Using GPAW at the PBEsol level, we search for the share of Mg replaced by Sn at which Mg3ZnO4 (Cmmm) attains a formation energy of -2.4046 eV/atom, to within 0.0800 eV/atom. No settings other than 0, 33.3, 66.7 and 100 % were included in the calculations.

An initial run at 66.7 % yields -1.2400 eV/atom. The value so far is above the target. To establish the direction of change, a second run is made at 0 %, returning -2.4202 eV/atom. The result agrees with -2.4046 eV/atom to within the tolerance, so the search ends here, after two runs in total.